## Volume per atom across a set of crystals of space group P2/m

Among 12 crystals of space group P2/m, a crystal with a volume per atom within 1.0 Å³ of 29.9 Å³ is sought. Each candidate is calculated in turn with rVV10, using the unnamed code.

For all candidates, the mean atomic mass is known in advance:

\begin{tabular}{lr}
\hline
candidate & mean atomic mass (u) \\
\hline
VSnTe4 & 113 \\
GePbI2Br2 & 116 \\
ZrMoTe4 & 116 \\
TiPtSe2S2 & 78 \\
Bi4Te4SeS & 146 \\
HfPtS4 & 84 \\
Zr2MoSnS8 & 54 \\
FePtH4O4 & 32 \\
FeNiH4O4 & 18 \\
TiSnS4 & 49 \\
TaNbS4 & 67 \\
TiZnTe4 & 104 \\
\hline
\end{tabular}

Among crystals of space group P2/m, a higher mean atomic mass has mostly gone with a larger volume per atom in earlier results, and the search uses this as a guide.

1. Starting with GePbI2Br2, the result is 36.0 Å³.
2. Being above the target, this calls for a lower mean atomic mass. HfPtS4, at 84 u, gives 21.1 Å³.
3. From a straight line through the two latest results, the target corresponds to a mean atomic mass of roughly 103 u. Among the remaining crystals, TiZnTe4 (104 u) is closest. Its result is 29.4 Å³.

This crystal satisfies the tolerance and is the one looked for, and the search concludes after three runs.